The aim is to find, among 12 crystals of four elements, a crystal whose formation energy is -0.77 eV/atom within 0.10 eV/atom. We use MACE-MPA-0 in MACE 0.3.16 and calculate one candidate at a time. Earlier calculations give the mean nearest-neighbour distance for every candidate, as listed here.

```json
[
  {"candidate": "Cs2CuAuO2", "structure": "C2/m", "mean nearest-neighbour distance (Å)": 2.2679},
  {"candidate": "Ti3Pt3Si2Ge", "structure": "P-6", "mean nearest-neighbour distance (Å)": 2.5073},
  {"candidate": "TiSiGe2O8", "structure": "Pmmn", "mean nearest-neighbour distance (Å)": 1.8464},
  {"candidate": "HfSi2GeO8", "structure": "P1", "mean nearest-neighbour distance (Å)": 1.8016},
  {"candidate": "Mn2Rh2Bi3Sb", "structure": "Pm", "mean nearest-neighbour distance (Å)": 2.7366},
  {"candidate": "In4TeSeO4", "structure": "C2/m", "mean nearest-neighbour distance (Å)": 2.3178},
  {"candidate": "SnAs2Te2S2", "structure": "I-4m2", "mean nearest-neighbour distance (Å)": 2.7200},
  {"candidate": "In2Ni2CuAg", "structure": "Amm2", "mean nearest-neighbour distance (Å)": 2.5626},
  {"candidate": "AlGa2BSb4", "structure": "Pm", "mean nearest-neighbour distance (Å)": 2.4963},
  {"candidate": "CaZrCo4Si4", "structure": "C2/m", "mean nearest-neighbour distance (Å)": 2.3815},
  {"candidate": "KAlSnO4", "structure": "P31c", "mean nearest-neighbour distance (Å)": 1.9639},
  {"candidate": "Zn3HgSe2S2", "structure": "P3m1", "mean nearest-neighbour distance (Å)": 2.4468}
]
```

For crystals of four elements, earlier results suggest that the mean nearest-neighbour distance and the formation energy tend to rise together. That helps in choosing which candidate to try.

1. First we calculate HfSi2GeO8 and obtain -2.72 eV/atom.
2. We need a higher value, so we choose Zn3HgSe2S2 with its larger mean nearest-neighbour distance of 2.4468 Å. It gives -0.59 eV/atom.
3. A straight line through the last two results puts the target at a mean nearest-neighbour distance of about 2.3923 Å. Of the crystals left, CaZrCo4Si4 comes nearest, at 2.3815 Å, and gives -0.70 eV/atom.

The search ends here, since this crystal is the one sought.